Question: at which biaxial strain in the (0001) plane does the effective electron mass of Mo2TeSe3 (P3m1) reach 0.48 mₑ, within 0.01 mₑ? Calculations with LDA in SIESTA answer it. Runs are possible only at the following settings: -1.5, -0.75, 0 and +1.5 %.

At 0 % the first run gives 0.53 mₑ. The result exceeds the target. A second run, at -1.5 %, shows the direction and gives 0.48 mₑ. That is within the tolerance. The search stops here, after two runs.